Locating the pressure at which SrO (rock salt) attains a prescribed volume per atom

The question here is at which pressure the volume per atom of SrO (rock salt) reaches 16.0 Å³, within 0.1 Å³, and calculations with PBEsol in VASP are used to answer it. Only the settings 0, 3, 6 and 12 GPa are open to calculation, which means that the value in question has to be located within this fixed set.

A first calculation at 0 GPa yields 16.9 Å³.

It is known that pressure lowers the volume per atom. With the current value too high, this fixes the side on which the search must continue, and the run with 6 GPa returned 16.0 Å³. This meets the target 16.0 Å³ within the tolerance, which concludes the search after two runs.